This experiment determines, with PBE+D3(BJ) in GPAW 26.7.0, the biaxial strain in the (0001) plane at which WSe2 (P6_3/mmc) has a mean nearest-neighbour distance within 0.001 Å of 2.540 Å. The available settings are limited to -2, -1, 0, +1 and +2 %, and each run uses one of these.

An initial run at −1 % returns 2.528 Å. The current result is too low. It is known that stretching a crystal usually moves its atoms apart, so the search moves to 0 %, where the value is 2.534 Å. Drawing a straight line through the two latest results puts the target near +1.0 %, so the next run is at +1 %. It gives 2.540 Å. At +1 %, with 2.540 Å, the target is met. The search took three runs.

The following table lists the runs in full, in the order in which they were done.

| strain (%) | mean nearest-neighbour distance (Å) |
|---|---|
| −1 | 2.528 |
| 0 | 2.534 |
| 1 | 2.540 |